Step by step: choosing the share of O replaced by S for a wanted Young's modulus in ZnO (zinc blende)

The task: find the share of O replaced by S at which ZnO (zinc blende) has a Young's modulus of 110.9 GPa, give or take 1.0 GPa. Calculations with PBE, run in GPAW 26.7.0, will answer it. For this question, the allowed settings are 0, 25, 50, 75 and 100 %. A run at any other setting is not possible.

At 100 %, the first run comes out at 86.2 GPa. At this point the search has one direction open: the first run used an end setting and its value was too low. So 75 % is next, and it gives 89.7 GPa. Since the last step helped but did not go far enough, we continue to 25 %, which yields 101.8 GPa. Right direction, not far enough. So the next setting is 0 %, and the result is 110.6 GPa. That is within the tolerance, so 0 % is the answer, with 110.6 GPa after four runs.